Which of 10 crystals that contain tin has a volume per atom of 22.6 Å³, within 0.4 Å³? We calculate the volume per atom one candidate at a time with PBE in SIESTA.

Each candidate's mean atomic mass is already available, as shown below.

| candidate | mean atomic mass (u) |
|---|---|
| HfSn3O8 (Cmmm) | 55 |
| Cd7Sn (P4/mmm) | 113 |
| SrCaZrSnO6 (P4/mmm) | 43 |
| CuAuPd3Sn (P3m1) | 116 |
| SiSnPb (Cm) | 118 |
| Si3Ge4Sn2C (R3m) | 62 |
| Ba2Zr3HfSn2O12 (Cm) | 58 |
| Hf3SnO8 (P-4m2) | 65 |
| BaTi2SnO6 (P4/mmm) | 45 |
| TiPtSn (half-Heusler) | 121 |

Among crystals that contain tin, a higher mean atomic mass has mostly gone with a larger volume per atom in earlier results. We use this to pick candidates.

The first candidate is HfSn3O8, with a volume per atom of 13.0 Å³. Since the value falls short, we try Cd7Sn, whose mean atomic mass is higher at 113 u. It gives 22.7 Å³. With this result the crystal meets the target of 22.6 Å³, and we stop after two runs.